WS2 (P6_3/mmc): the pressure needed for a wanted band gap

Using LDA in ABINIT, I look for the pressure at which WS2 (P6_3/mmc) reaches a band gap of 0.703 eV, within 0.020 eV. Before these calculations, all structures were relaxed with r2SCAN+D3(BJ). The settings I can compute are limited to 0, 2, 4 and 6 GPa.

At 2 GPa, the result is 0.795 eV. The value is above the target. To find the direction, I run a second point at 0 GPa, which gives 0.931 eV. The linear estimate from the last two runs is about 3.4 GPa. I run the closest setting, 4 GPa, and get 0.695 eV. That is within the tolerance, so the search ends here.